This part of the data set asks at which share of Zn replaced by Mg the lattice parameter a of Zn4CdTe5 (Cm) reaches 7.665 Å, within 0.020 Å. The answer comes from calculations with SevenNet-l3i5 in SevenNet. Within this data set, results can only be looked up at 0, 12.5, 62.5, 87.5 and 100 %.

The first run, at 62.5 %, gives 7.909 Å. The result lies above the target. To learn which way to go, a second run is made at 87.5 %, giving 7.978 Å.

This step went the wrong way. Trying 12.5 %, on the other side, gives 7.722 Å. Since the last step did not go far enough, 0 % is tried next, and it gives 7.673 Å. This is within the tolerance, and the search ends after four runs.